At which biaxial strain in the (010) plane does the strain normal to the plane of NdGa (Cmcm) come to -1.29 %, within 0.20 %? This was answered with PBE calculations in VASP. Runs were possible only at -2, -1, +1 and +2 %.

A first calculation at -2 % returned 1.64 %. It is known that a crystal that is stretched in a plane usually gets thinner across it. Because the current value was too high, +1 % was chosen next. It gave -0.86 %.

The direction was right, the step too small. The next run, at +2 %, gave -1.84 %. Between +1 % and +2 %, adjacent among the available settings, the result passed through -1.29 %. Neither run was within the tolerance, however. The best was +1 % (-0.86 %). Linear interpolation placed the target at roughly +1.4 %.